# Tuning the volume per atom of Cd3Te2Se (I-4m2) by pressure

The pressure is varied until the calculated volume per atom of Cd3Te2Se (I-4m2) comes within 0.10 Å³ of 31.80 Å³. All runs use MACE-MPA-0+D3(BJ) in MACE 0.3.16. Results may be obtained at 0, 1.5, 3 and 4.5 GPa, but not at intermediate or other settings.

Starting at 0 GPa, the calculation gives 32.91 Å³.
At this stage the result was too high. It is known that pressure lowers the volume per atom. Accordingly, the search moved to 1.5 GPa, where the calculated value was 31.80 Å³.
This result lies within the tolerance, and the search ended.